Searching point defects in crystals that contain oxygen for a target change in volume per atom

The search covers 11 point defects in crystals that contain oxygen. The goal is a change in volume per atom of 1.710 %, within 0.200 %. One by one, candidates get a PBEsol calculation in VASP.

Past calculations have worked out the distance to the site's neighbours for each of these crystals. The table below collects them.

| candidate | crystal structure | defect | mean distance to neighbours (Å) |
|---|---|---|---|
| MgNi4O8 | R-3m | 12.5% N | 1.8751 |
| ZrSn3O8 | Immm | Si-doped, cell of 24 atoms | 1.8675 |
| Sr2CaTeO6 | P2_1/c | 8.33% N | 1.9850 |
| AlInO3 | R32 | 25% Sn | 2.2058 |
| In2Ge2O7 | Fd-3m | Sn-doped, cell of 44 atoms | 2.1319 |
| MgZn2CdO4 | Amm2 | Ni-doped, cell of 32 atoms | 1.9569 |
| ZrHf3O8 | Amm2 | Ta-doped, cell of 24 atoms | 1.9964 |
| TaPO5 | C2/c | Sn-doped, cell of 28 atoms | 1.9297 |
| HfTiCO | R3m | Sn-doped, cell of 28 atoms | 2.3994 |
| MgVCrO4 | Imma | P-doped, cell of 28 atoms | 1.7366 |
| Li3Al2GaO6 | C2/m | Cd-doped, cell of 36 atoms | 2.1635 |

Earlier results for point defects in crystals that contain oxygen show a pattern. Those with a larger distance to the site's neighbours mostly have a larger change in volume per atom. This guides the choice of the next candidate.

We start with MgNi4O8 with 12.5% N. The result is -1.236 %. The result is below the target. We turn to a crystal with a larger distance to the site's neighbours: Sn-doped In2Ge2O7, at 2.1319 Å. Its result is 0.812 %. Fitting a straight line to the last two results gives a distance to the site's neighbours of about 2.2445 Å. So AlInO3 with 25% Sn is next, at 2.2058 Å. Its result is 1.615 %. This is the crystal the search was looking for.